### Tuning the band gap of SrLa2SnO6 (P2_1/c) by pressure

We looked for the pressure at which SrLa2SnO6 (P2_1/c) has a band gap of 1.51 eV, to within 0.01 eV, using PBEsol in SIESTA. Runs were only possible at 0, 1.5, 3 and 6 GPa.

The first run, at 0 GPa, gave 1.48 eV.

After the first run at the end of the range gave too low a value, the only settings left were on one side of it. We ran 3 GPa next. The result was 1.54 eV.

From a linear estimate through the last two runs, the target lay at about 1.5 GPa. We ran the nearest available setting, 1.5 GPa, and got 1.51 eV.

That result met the target of 1.51 eV, and no further runs were made.